## The thickness of a film with (100) faces at which GeO2 (rutile) reaches the electron affinity I was after

My question here is simple: what thickness of a film with (100) faces brings the electron affinity of GeO2 (rutile) to 6.57 eV, give or take 0.02 eV? To find out, I ran PBE calculations in GPAW 26.7.0. The settings available to me were limited to 4.5, 6.7, 9 and 11.2 Å.

I began with 4.5 Å, which gives 6.12 eV. Because I had started at an extreme setting and fallen short, there was only one direction left to go. I moved to 6.7 Å and obtained 6.30 eV.

I moved the right way but fell short, so next came 9 Å, which gives 6.45 eV. That step went the right way but not far enough, so I went further, to 11.2 Å. It gives 6.57 eV. Since this is within the tolerance, there was no need for another run.